**Selection from crystals that contain nitrogen by phonon-limited resistivity at 300 K**

The search covers 13 crystals that contain nitrogen, with the aim of finding a phonon-limited resistivity at 300 K of 21 μΩ cm (tolerance 1 μΩ cm). Candidates were calculated one after another with PBEsol in the unnamed code. The Drude plasma energy of each candidate, taken from earlier calculations, is listed below.

| candidate | Drude plasma energy (eV) |
|---|---|
| Hf3C2N (I4/mmm) | 5.7 |
| Ti3CN2 (I4/mmm) | 6.3 |
| TiWN (I4_1md) | 3.6 |
| Ta2Mo2CN (I-4m2) | 4.3 |
| HfTaN2 (P-6m2) | 4.5 |
| Nb2VCN2 (P-6m2) | 3.7 |
| Ti2CN (P4/mmm) | 5.9 |
| Ti2N (rutile) | 3.9 |
| HfTaVN3 (P-6) | 3.2 |
| HfNbCN (P3m1) | 3.4 |
| ZrHf2C2N (P3m1) | 5.4 |
| TaW2N3 (P-6m2) | 6.1 |
| Hf2N (CdI2 type) | 4.2 |

The choice of candidates relied on earlier results for crystals that contain nitrogen, in which the phonon-limited resistivity at 300 K is mostly lower where the Drude plasma energy is higher.

First, Hf2N was calculated. The result is 44 μΩ cm.

This is above the target, so a crystal with a higher Drude plasma energy was chosen next: Ti3CN2, whose Drude plasma energy is 6.3 eV. It gives 15 μΩ cm.

Connecting the last two results by a straight line gives a Drude plasma energy of about 5.9 eV for the target. The next candidate, Ti2CN (5.9 eV), gives 14 μΩ cm.

Ti2CN moved the result away from the target. The Drude plasma energy thus does not fully govern the outcome, and the search was continued. To raise the result, a candidate with a lower Drude plasma energy was selected: ZrHf2C2N, with 5.4 eV. It gives 11 μΩ cm.

The result for ZrHf2C2N moved away from the target, contrary to the rule of thumb, so the Drude plasma energy alone does not determine the outcome. The search was continued. To raise the result, a candidate with a lower Drude plasma energy was selected: HfTaN2, with 4.5 eV. It gives 21 μΩ cm.

This crystal is the one sought, and the search ends after five runs.